Which of 13 crystals of three elements has an effective electron mass of 0.276 mₑ, within 0.020 mₑ? To answer this, we run PBEsol+D3(BJ) calculations in GPAW, one candidate at a time.

From earlier calculations, I already know the minimum direct gap of every candidate:

<table>
<tr><th>candidate</th><th>minimum direct gap (eV)</th></tr>
<tr><td>ZnHgS2 (P-4m2)</td><td>0.6</td></tr>
<tr><td>RbCdF3 (cubic perovskite)</td><td>4.8</td></tr>
<tr><td>NaBiF6 (R-3)</td><td>3.2</td></tr>
<tr><td>LiAlC (half-Heusler)</td><td>3.4</td></tr>
<tr><td>KMgF3 (cubic perovskite)</td><td>7.6</td></tr>
<tr><td>InHF2 (P4/mmm)</td><td>2.2</td></tr>
<tr><td>GaInS2 (P-6m2)</td><td>1.0</td></tr>
<tr><td>Al3Sb2As (P3m1)</td><td>0.5</td></tr>
<tr><td>Al2SeS (P6_3mc)</td><td>2.2</td></tr>
<tr><td>Ga2InP3 (P3m1)</td><td>1.1</td></tr>
<tr><td>GaAl3N4 (P-4m2)</td><td>3.3</td></tr>
<tr><td>LiGaO2 (R-3m)</td><td>4.1</td></tr>
<tr><td>B4PN3 (P-6m2)</td><td>0.4</td></tr>
</table>

Earlier results show a trend for crystals of three elements. When their minimum direct gap is larger, their effective electron mass is mostly larger as well, so I let this guide the choice. We begin the search with ZnHgS2. Its effective electron mass comes out as 0.079 mₑ. With the result below the target, we turn to a larger minimum direct gap. The candidate InHF2 has a minimum direct gap of 2.2 eV and gives 0.282 mₑ. That is close enough to 0.276 mₑ, and the search ends with this crystal.